The search is for a crystal among 13 crystals that contain molybdenum whose volume per atom is 11.4 Å³, within 0.2 Å³. Candidates are calculated one at a time with PBEsol in Quantum ESPRESSO 7.5.

Below, each candidate is listed with its mean atomic mass, which is already known.

| candidate | structure | mean atomic mass (u) |
|---|---|---|
| RuMo | P-3m1 | 98.51 |
| W2MoSi3C3 | I4mm | 64.88 |
| MoO3 | P2_1/c | 35.99 |
| NbMo3 | R-3m | 95.19 |
| TaNbAl12Mo2 | Pmmm | 49.35 |
| HfTi2MoN4 | P4/mmm | 53.28 |
| TaMoN2 | P-3m1 | 76.23 |
| Sr2FeMoO6 | Fm-3m | 42.30 |
| TaMo3 | Fm-3m | 117.20 |
| NbMoN | P3m1 | 67.62 |
| La2CdMoO6 | R-3 | 58.22 |
| MoAs | NiAs type | 85.44 |
| NiCuPtMo9 | P4mm | 98.41 |

For crystals that contain molybdenum, previous results indicate that the volume per atom is mostly larger where the mean atomic mass is higher. The search uses this to select candidates. The calculation for the first candidate, TaMo3, yields 15.8 Å³. The result is too high. The next candidate therefore has a lower mean atomic mass: W2MoSi3C3, at 64.88 u, which gives 11.3 Å³. This crystal is therefore the one sought, and the search ends.